### Searching films with (11-20) faces for a given electron affinity

Among 11 films with (11-20) faces, one is sought whose electron affinity is 2.45 eV, within 0.08 eV. Each candidate is calculated in turn, using PBE+D4 in CP2K. Before these calculations, the structures were relaxed with PBEsol. Below, the band gap of each candidate is given. All values stem from earlier calculations.

```
candidate          crystal structure    film  band gap (eV)
Ga2PN(11-20)                     R3m   5.3 Å          0.718
BaCa2S3(11-20)                 P-3m1   6.2 Å          1.456
InAlN2(11-20)                   P3m1   9.9 Å          1.095
AlBiO3(11-20)                    R3c   8.0 Å          2.131
Ga2AsP(11-20)                   P3m1   7.8 Å          1.568
CdZnS2(11-20)                   P3m1   7.9 Å          2.247
In2AsN(11-20)                   P3m1   7.7 Å          0.405
GaIn4As5(11-20)                  R3m   8.5 Å          0.956
Ga2InSb2As(11-20)               P3m1   8.6 Å          0.752
CsRbH2(11-20)                   R-3m  10.7 Å          1.982
LiAgF2(11-20)               P6_3/mmc   5.9 Å          1.969
```

Earlier results for films with (11-20) faces show that those with a larger band gap mostly have a smaller electron affinity. This guides the choice.

The first calculation is for GaIn4As5(11-20). Its electron affinity is 3.84 eV. The value is too high. So the search moves to a larger band gap. The next candidate is CsRbH2(11-20) (1.982 eV), which gives 0.95 eV. A linear estimate from the last two results places the target near a band gap of 1.449 eV. The closest remaining candidate is BaCa2S3(11-20) (1.456 eV). It gives 2.40 eV. This crystal is the one sought. The search took three runs.